The question is at which biaxial strain in the (001) plane the band gap of Al3SbAs2 (Imm2) reaches 1.298 eV, within 0.010 eV. I answer it with r2SCAN+D3(BJ) calculations in VASP. I can run the calculations only at the following settings: -2, -1, 0, +1 and +2 %.

I begin with a run at 0 % and obtain 1.325 eV. With the value above the target and only one run done, I probe at +1 %. The result is 1.329 eV. Since the last step moved away from the target, I turn to -1 %. The result is 1.259 eV. I stop here with no setting inside the tolerance. The results for the adjacent settings -1 % and 0 % lie on either side of 1.298 eV. Of these, 0 % comes closer, at 1.325 eV. Interpolating linearly between them, I would expect the target at about -0.4 %.

The table below lists all runs described above, in the order in which I made them.

```
strain (%)  band gap (eV)
0                   1.325
1                   1.329
-1                  1.259
```